We look for a volume per atom of 17.04 Å³, within 0.90 Å³, among 10 crystals of space group P4/nmm. Each candidate gets its own PBE calculation in VASP 6.6.1. For guidance, here is the known mean atomic mass of each candidate:

| candidate | mean atomic mass (u) |
|---|---|
| CoBiC | 93.3 |
| Rb2Cd | 94.4 |
| TaGeI | 126.8 |
| YBe | 49.0 |
| Ni2F | 45.5 |
| HgTe2 | 151.9 |
| SnPb2O3 | 96.9 |
| LaAgS2 | 77.7 |
| CdTe | 120.0 |
| Zr2B | 64.4 |

We rely on a trend seen in crystals of space group P4/nmm. There, the volume per atom is mostly larger when the mean atomic mass is higher. The trend applies only to crystals of space group P4/nmm.

First comes CdTe. The calculated volume per atom is 38.88 Å³. This is too high. The next candidate should have a lower mean atomic mass. Zr2B, at 64.4 u, gives 16.74 Å³. This crystal is the one we were looking for. The search ends after two runs.